# Screening crystals of space group P3m1 by longitudinal speed of sound

We search 10 crystals of space group P3m1 for one with a longitudinal speed of sound of 4.52 km/s, within 0.10 km/s. Each candidate is calculated in turn with PET-OMAD-S in UPET 0.3.1. The table below lists the volume per atom of each candidate, taken from earlier calculations.

| candidate | volume per atom (Å³) |
|---|---|
| TaNbSi2C4 | 12.22 |
| MgZnCd2S4 | 22.76 |
| ZrWC | 14.05 |
| BaAlSiH | 20.36 |
| HfMoCO | 11.14 |
| GaInSbP3 | 24.42 |
| TaNb2MoC2 | 13.34 |
| HfTi2CN2 | 10.25 |
| Zn3CdS4 | 20.52 |
| YSc2Al3N6 | 10.21 |

Earlier results for crystals of space group P3m1 show that those with a larger volume per atom mostly have a lower longitudinal speed of sound. This guides the choice of candidates.

Our first choice is Zn3CdS4, with a result of 4.91 km/s.

The result is above the target. Next is MgZnCd2S4, with a larger volume per atom of 22.76 Å³, which gives 4.65 km/s.

A linear estimate from the last two results places the target near a volume per atom of 23.88 Å³. The closest remaining candidate is GaInSbP3, with 24.42 Å³. It gives 3.98 km/s.

The search ends here without a match. Going by the results so far and the rule that guided the search, the crystal we want should have a volume per atom between 22.76 Å³ and 24.42 Å³, but none of the candidates we have not yet tried falls in that range. The closest result was that of MgZnCd2S4, at 4.65 km/s.